# Finding the pressure that gives WMoO4 (Cm) a chosen volume per atom

For WMoO4 (Cm), the question is which pressure brings the volume per atom to 10.563 Å³ within 0.030 Å³. Calculations with PET-OMAD-S+D3(BJ) in UPET were used to find out. In practice, runs were possible at the following settings and no others: 0, 1, 2, 3 and 4 GPa.

The search began with a run at 3 GPa, giving 10.696 Å³. It is known that pressure lowers the volume per atom. As the result up to this point was too high, this pointed towards 4 GPa, which gave 10.577 Å³. This lies close enough to the target of 10.563 Å³, and the search was therefore stopped after two runs.